We search 12 single layers for one with an ionisation energy of 7.7 eV within 0.1 eV, calculating ionisation energy with PBEsol in Quantum ESPRESSO 7.5 for one candidate at a time.

The band gap of the candidates, known from previous calculations, is listed below.

\begin{tabular}{lr}
\hline
candidate & band gap (eV) \\
\hline
HgSbSeS2 & 1.0 \\
MgNiBr3Cl & 0.8 \\
ZrHfO4 & 4.5 \\
InSb2Se4Br & 1.2 \\
NaInI4 & 1.5 \\
ZrHfP2ICl & 1.1 \\
InClO & 2.8 \\
IrMoSe4 & 0.2 \\
ZrHfS6 & 1.0 \\
W2MoTe6 & 1.2 \\
KBiCl4 & 2.7 \\
TaRhS4 & 0.4 \\
\hline
\end{tabular}

Among single layers, previous calculations indicate that those with a larger band gap mostly have a higher ionisation energy, which is used to select the next candidate. The first candidate, IrMoSe4, gives an ionisation energy of 4.6 eV. The last value lies below the target. Moving to a larger band gap, ZrHfO4 (4.5 eV) is calculated, and 7.9 eV is obtained. Since the result is too high, the next candidate has a smaller band gap. InClO, with 2.8 eV, gives 7.7 eV. As this result lies within tolerance of the target value, this crystal is the one sought.